Using PBEsol in VASP, we calculate the Debye temperature of 11 crystals that contain tellurium one by one until one reaches 245.59 K, within 4.00 K.

Values of the volume per atom for all candidates, known from earlier calculations, are given here.

| candidate | structure | volume per atom (Å³) |
|---|---|---|
| Zn4Te3S | P-43m | 25.589 |
| Mg3CdTe2Se2 | Pmmm | 23.605 |
| NbCu3Te4 | P-43m | 25.171 |
| Zn2TeS | P3m1 | 23.465 |
| Cd4TeSeS2 | Pmm2 | 27.805 |
| Sn4TeSe2S | Pmmm | 26.732 |
| Rb6Te2Se | Immm | 47.257 |
| RuTe2 | Pa-3 | 21.593 |
| CdCu2SiTe4 | I-42m | 27.353 |
| Mg4TeS3 | P3m1 | 24.877 |
| Pb4TeSe2S | P4/mmm | 29.085 |

For crystals that contain tellurium, previous results suggest a simple guide: where the volume per atom is larger, the Debye temperature is mostly lower. The candidates are picked with this in mind. First calculated is Sn4TeSe2S, and the result is 224.13 K. Since the result lies below the target, we turn to a crystal with a smaller volume per atom. This is Mg4TeS3, at 24.877 Å³, and it gives 272.51 K. A linear estimate from the last two results places the target near a volume per atom of 25.909 Å³. The closest remaining candidate is Zn4Te3S, at 25.589 Å³. It gives 244.72 K. With this result the search is complete, and this is the crystal that was looked for.